In this exercise, the pressure is varied until the mean nearest-neighbour distance of TiSi2C3 (P3m1) lies within 0.002 Å of 1.819 Å. The mean nearest-neighbour distance is calculated with PBEsol in Quantum ESPRESSO 7.5. You may choose from 0, 5, 10, 15 and 20 GPa, and no other settings are possible.

The search begins at 20 GPa, which gives 1.796 Å.

So far the result is too low, and it is known that pressure usually brings the atoms closer together. The search therefore continues with 10 GPa and obtains 1.818 Å.

That is close enough to 1.819 Å to lie within the tolerance, so the search stops after two runs.